# Finding the biaxial strain in the (0001) plane that gives BN (P6_3/mmc) the wanted mean nearest-neighbour distance

We searched for the biaxial strain in the (0001) plane that brings the mean nearest-neighbour distance of BN (P6_3/mmc) to 1.438 Å within 0.004 Å, calculating each setting with GFN1-xTB in tblite 0.8.0. Calculations are available only at -3, -1.5, 0, +1.5 and +3 %, so the answer is limited to these settings.

We started at 0 %, which gives 1.446 Å. The value so far is too high, and since stretching a crystal usually moves its atoms apart, the next run moved to −1.5 %, which gave 1.424 Å. The neighbouring settings −1.5 % and 0 % bracket the target of 1.438 Å, but both results fall outside the tolerance, and the search stops without a match. The nearest result is 1.446 Å at 0 %. Joining the two results by a straight line gives about −0.5 % for the target.